Finding a crystal with a given minimum direct gap among crystals of space group P3m1

This page records a search among 10 crystals of space group P3m1 for a minimum direct gap of 1.7 eV, with a tolerance of 0.1 eV. Each candidate is calculated in turn with PBE0@PBE in GPAW. For the structures, we used geometries relaxed with PBE. For every candidate, the mean atomic mass is known in advance and is listed below.

```
candidate  mean atomic mass (u)
LiYSeO                    47.70
Zn3HgSeS3                 71.49
MgZnHgTe3                112.18
La5LuO9                   67.57
AlInB2N4                  27.43
GaInAsP                   72.61
ZnSiN2                    30.37
LiYTeO                    59.86
LiYSO                     35.98
SiC                       20.05
```

Previous results for crystals of space group P3m1 point to a trend: a higher mean atomic mass mostly comes with a smaller minimum direct gap. The search follows this trend.

1. For LiYSeO, the first candidate, the calculated minimum direct gap is 3.4 eV.
2. The result is too high. Choosing a higher mean atomic mass, we take GaInAsP, whose mean atomic mass is 72.61 u, and get 1.4 eV.
3. From a straight line through the last two results, the mean atomic mass we want is about 68.87 u. The nearest remaining candidate is La5LuO9 (67.57 u), giving 6.6 eV.
4. Too high, then, so we look for a higher mean atomic mass and pick Zn3HgSeS3 (71.49 u). The result is 1.7 eV.

The result meets the target of 1.7 eV, so this is the crystal we wanted.